## Locating a target density for K2SnCl6 (P4/mnc) by scanning the biaxial strain in the (001) plane

At which biaxial strain in the (001) plane does K2SnCl6 (P4/mnc) attain a density of 2.430 g/cm³, within 0.005 g/cm³? PBE calculations in CP2K address this. Runs are available at 0, +1.2, +2.4 and +3.6 % and at no intermediate values.

Initially, at 0 %, the value is 2.494 g/cm³. At this stage the result is too high. It is known that stretching a crystal usually lowers its density. The search therefore moves to +2.4 %, which yields 2.429 g/cm³. Agreement with the target of 2.430 g/cm³ is within the tolerance, which concludes the search after two runs. Exactly 2.430 g/cm³ corresponds, by interpolation, to roughly +2.36 %.